Which of 9 crystals of space group P-3m1 has an elastic constant C13 of 9.86 GPa, within 0.90 GPa? We calculate the elastic constant C13 for one candidate at a time, with r2SCAN+rVV10 in the unnamed code.

We already have the volume per atom for all candidates from earlier calculations. They are listed below.

| candidate | volume per atom (Å³) |
|---|---|
| Ga2SeS | 23.056 |
| Sc4GeTe7 | 29.455 |
| FeH2O2 | 8.086 |
| MgH2O2 | 7.844 |
| VCrTe4 | 25.854 |
| SnPb2I6 | 41.769 |
| NiH2O2 | 7.491 |
| NbSnS4 | 21.251 |
| MnGa2S4 | 20.578 |

Among crystals of space group P-3m1, a larger volume per atom mostly goes with a lower elastic constant C13. Earlier results show this. It guides our choice. We begin with MgH2O2 and obtain 16.70 GPa. The result is too high. A crystal with a larger volume per atom should help. We choose MnGa2S4, at 20.578 Å³, and get 15.98 GPa. The value is above the target. Next comes Sc4GeTe7, whose volume per atom is larger at 29.455 Å³. The result is 14.45 GPa. Too high. We need a larger volume per atom, so we take SnPb2I6 (41.769 Å³). It gives 9.12 GPa. This crystal meets the target of 9.86 GPa. The search ends after four runs.